Finding the biaxial strain in the (001) plane that gives PdPtSe2S2 (P2_1/c) a chosen effective hole mass

This section looks for the biaxial strain in the (001) plane at which PdPtSe2S2 (P2_1/c) has an effective hole mass of 0.686 mₑ. A deviation of 0.005 mₑ is allowed. The calculations use PBEsol in GPAW 26.7.0. We were limited to runs at -0.8, 0, +0.8 and +1.6 %.

The search begins at 0 %. Here the result is 0.651 mₑ. The result is below the target. With only one run, the direction is not yet known. A second run at −0.8 % gives 0.613 mₑ. A linear estimate from the last two runs puts the target near +0.74 %. The closest setting I can use is +0.8 %. The result there is 0.685 mₑ. This is within the tolerance. The search is complete.